Selection by elastic constant C12 among crystals of space group R3m

From a set of 12 crystals of space group R3m, a crystal with an elastic constant C12 of 25.1 GPa, within 5.0 GPa, is to be found by successive SevenNet-l3i5 calculations with SevenNet 0.13.0.

For each candidate, the volume per atom obtained in earlier calculations is summarised in the table below.

| candidate | volume per atom (Å³) |
|---|---|
| AlInSbN | 22.28 |
| Cs2TiI3Br3 | 42.03 |
| Cu2PtIr | 13.85 |
| Ti3Co8Mo | 12.21 |
| SnPb3 | 42.56 |
| InAg3Au | 19.22 |
| SnPbTeS | 29.64 |
| CdSnSeS | 24.31 |
| GaBSbAs | 20.76 |
| Zr2Hf3B4N | 13.84 |
| In2SbP | 31.60 |
| YBiTeSe | 30.45 |

Earlier results for crystals of space group R3m show that a larger volume per atom mostly goes with a lower elastic constant C12, and this trend is used to guide the choice of candidates.

The search begins with CdSnSeS, for which an elastic constant C12 of 45.6 GPa is calculated. Since this result is too high, a crystal with a larger volume per atom is selected next: SnPbTeS, with 29.64 Å³, which gives 40.6 GPa. The value exceeds the target, so a candidate with a larger volume per atom is chosen. For In2SbP (31.60 Å³), 29.9 GPa is obtained. With this value, the target of 25.1 GPa is reached, and this crystal was taken as the answer after three runs.